To locate the biaxial strain in the (001) plane at which Na5LiS6 (Amm2) attains a volume per atom of 21.754 Å³ within 0.030 Å³, we performed PET-OMat-S calculations in UPET at several settings. Within the present set of calculations, the setting can take only the values -2.25, -1.5, -0.75 and 0 %, and values in between are not accessible.

A first calculation at 0 % gives a value of 21.985 Å³.

As the current result is too high and stretching a crystal usually gives it more volume, the search continues on the side this indicates, with −1.5 %. That run gives 21.540 Å³.

From a straight line through the last two points, the target should lie at about −0.78 %. The closest setting that can be used is −0.75 %, which yields 21.763 Å³.

With this value inside the tolerance, the search is complete after three runs.